Adjusting biaxial strain in the (001) plane to reach a chosen strain normal to the plane in KLaTi2O6 (Amm2)

I wanted to find the biaxial strain in the (001) plane at which the strain normal to the plane of KLaTi2O6 (Amm2) reaches 1.36 %, within 0.10 %, using PBEsol+U calculations in VASP. The available settings are limited to -2, -1, +1 and +2 %, and I have no runs at any other value.

At +2 %, the first result was -1.33 %. So far the result is too low. It is known that a crystal that is stretched in a plane usually gets thinner across it. On that basis I continued with -1 %, which gave 0.69 %.

A straight line through the last two runs reaches the target at about -2.0 %. The nearest available setting is -2 %, which gave 1.39 %. The result lies within the tolerance of the target, so no further runs are needed.